Tuning the volume per atom of SnPbO3 (I4/mcm) through the biaxial strain in the (001) plane

At which biaxial strain in the (001) plane does the volume per atom of SnPbO3 (I4/mcm) reach 13.62 Å³, within 0.03 Å³? Calculations with rMS-RPBEl in VASP 6.6.1 are used to find out. Calculations are available only at -1.5, -0.75, 0, +0.75 and +1.5 %.

At 0 %, the starting point, the result is 13.87 Å³. So far the result is too high. It is known that stretching a crystal usually gives it more volume. The search therefore moves to -0.75 %, which gives 13.75 Å³. A linear estimate from the last two results puts the target near -1.56 %. The closest setting available, -1.5 %, gives 13.63 Å³. This meets the tolerance. The search is complete.